# Reaching a target mean nearest-neighbour distance in ZrHfMo4 (F-43m) by varying the pressure

Which pressure gives ZrHfMo4 (F-43m) a mean nearest-neighbour distance of 2.7697 Å, within 0.0030 Å? We find out by calculation with PBEsol in the unnamed plane-wave code. Only the settings 0, 5, 10 and 15 GPa are open to us.

At 0 GPa, the first run yields 2.8092 Å. So far the value is too high. We know that pressure usually brings the atoms closer together. The search therefore moves to 5 GPa. The result is 2.7876 Å. Draw a straight line through the last two results. It meets the target near 9.1 GPa. We run the nearest setting, 10 GPa, and get 2.7678 Å. This falls within the tolerance. No further runs are needed.

All runs so far are collected below in the order in which they were carried out.

```
pressure (GPa)  mean nearest-neighbour distance (Å)
0                                            2.8092
5                                            2.7876
10                                           2.7678
```